We search 12 crystals of space group I4/mmm that contain fluorine for a mean nearest-neighbour distance of 2.2319 Å, with a tolerance of 0.0100 Å. Candidates are calculated one by one using PBEsol in VASP. The mean atomic mass needs no new calculation. Its values for all candidates are:

| candidate | mean atomic mass (u) |
|---|---|
| Na2Li3F5 | 16 |
| Na3Cu2F5 | 29 |
| Ba2Co2S2OF2 | 57 |
| Ba2Ni2S2OF2 | 57 |
| Na2MnF4 | 25 |
| Mg2CdPbF8 | 43 |
| K2PdF4 | 37 |
| Ba3Sc2O5F2 | 52 |
| K2SnF4 | 39 |
| Ag3Cl2F | 69 |
| K2PbF4 | 52 |
| Rb2HgF4 | 64 |

Earlier results for crystals of space group I4/mmm that contain fluorine show that those with a higher mean atomic mass mostly have a larger mean nearest-neighbour distance. This guides the choice of the next candidate.

For Na2MnF4, the first candidate, the calculation gives 2.0827 Å. Since the value is below the target, the next choice is Mg2CdPbF8, whose mean atomic mass is higher at 43 u. The result is 2.2448 Å. Drawing a straight line through the last two results gives a mean atomic mass of about 42 u for the target. Next, then, is K2SnF4 (39 u), with 2.3633 Å. The result for K2SnF4 moved away from the target, against the rule of thumb. The mean atomic mass is therefore not all that counts, and the search goes on. We need a lower value and therefore a lower mean atomic mass. The next candidate, Na3Cu2F5 (29 u), yields 2.0928 Å. A straight line through the last two results puts the target at a mean atomic mass of about 34 u. Of those left, K2PdF4 comes nearest (37 u), and it gives 2.2280 Å. This crystal is the one that was looked for, and the search ends.